We look for a crystal with a mean nearest-neighbour distance of 1.59 Å within 0.04 Å among 15 crystals that contain iron. Each candidate gets its own r2SCAN calculation in VASP. The candidates and their known mean atomic masses:

| candidate | mean atomic mass (u) |
|---|---|
| Fe3Pt (Cu3Au type) | 90.7 |
| MgFeO2 (C2/m) | 28.0 |
| FeHSeO (Pm) | 38.0 |
| AlFe3 (Fm-3m) | 48.6 |
| Sc6FeTe2 (P-62m) | 64.5 |
| AlFe3 (Cu3Au type) | 48.6 |
| FePd (R-3m) | 81.1 |
| Fe4Ni4Ir (I4/mmm) | 72.3 |
| FeRuBi2O6 (R-3m) | 67.1 |
| Sc2Al4FeGe2 (I4/mmm) | 44.3 |
| Sr2YFeO6 (Fm-3m) | 41.6 |
| FePO4 (Cmcm) | 25.1 |
| FeSb2S4 (Pnma) | 61.1 |
| Hf2FeNiO6 (R3) | 56.8 |
| Fe3Co4Ni2Si3 (P-3m1) | 50.4 |

For crystals that contain iron, earlier results link a higher mean atomic mass mostly to a larger mean nearest-neighbour distance. We pick candidates with this in mind.

We start with AlFe3 (Cu3Au type), which gives 2.57 Å.

The result exceeds the target. Next comes FePO4, whose mean atomic mass is lower at 25.1 u, and it yields 1.60 Å.

This meets the target 1.59 Å, so this crystal is the one we look for. The search ends after two runs.